**Selecting, from crystals that contain strontium, a crystal of given shear modulus**

Calculations with PBEsol in the unnamed code are used to find, among 11 crystals that contain strontium, a crystal with a shear modulus of 8.9 GPa, within 2.0 GPa. The candidates are treated one at a time. The formation energy of each candidate is known from earlier calculations and is listed in the following table.

```
candidate    structure  formation energy (eV/atom)
Sr3Fe2O5          Immm                       -2.18
SrEu              Cmmm                        0.03
Sr2VReS6         Fm-3m                       -1.03
BaSrMn2F12        R-3m                       -3.02
Sr2SiGeO6        Fm-3m                       -2.61
Sr3Cu2PbO6         P-1                       -1.85
Sr3VO4           Pm-3m                       -2.30
Sr2HfPbO6        Fm-3m                       -2.53
Sr2Cu2SeSF2       P4mm                       -2.09
SrMg2InGe         I4mm                       -0.41
SrW2O6            C2/m                       -2.43
```

The choice of candidates draws on earlier results for crystals that contain strontium, which indicate that a higher formation energy mostly goes together with a lower shear modulus.

For Sr2SiGeO6, the first crystal considered, the shear modulus comes out as 142.1 GPa.

Since the result exceeds the target, the next candidate is chosen with a higher formation energy. This is SrEu, with a formation energy of 0.03 eV/atom, and its calculation yields 8.4 GPa.

This crystal is therefore the one that was sought, and the search ends after two runs.